Which share of N replaced by C brings the density of states near the Fermi level of Ti2N (I4_1/amd) to 0.581 states/eV per atom? We accept anything within 0.010 states/eV per atom. To find out, we run PBEsol in Quantum ESPRESSO. There are runs at 0, 25, 50, 75 and 100 %. Those are the only settings we can use.

At 0 %, the first run gives 0.464 states/eV per atom. At the extreme setting used first, the computed value is too low. The remaining settings lie on a single side, and 50 % is taken next. It gives 0.584 states/eV per atom. That result falls inside the tolerance. The search ends here, with two runs in total.